The task is to find, among 8 crystals of space group P2_13, one whose maximum zone-centre phonon frequency without LO shift equals 489.63 cm⁻¹ within 7.00 cm⁻¹. Each candidate is calculated in turn with VASP 6.6.1 at the LDA level.

Values of the volume per atom are available for all candidates from earlier calculations. They are set out in the following table.

| candidate | volume per atom (Å³) |
|---|---|
| CoGe | 11.63 |
| FeSi | 10.52 |
| OsPb | 18.48 |
| OsSi | 13.31 |
| RuGe | 13.86 |
| OsGe | 14.51 |
| AlRu | 13.47 |
| RuSi | 12.75 |

In earlier results for crystals of space group P2_13, the volume per atom and the maximum zone-centre phonon frequency without LO shift mostly change in opposite directions: a larger volume per atom is accompanied by a lower maximum zone-centre phonon frequency without LO shift. The choice of candidates follows this trend.

A first calculation is made for OsGe, giving 314.83 cm⁻¹. Too low a value calls for a smaller volume per atom, and FeSi, with 10.52 Å³, is calculated next, yielding 487.08 cm⁻¹. This is the crystal that was sought, and the search ends after two runs.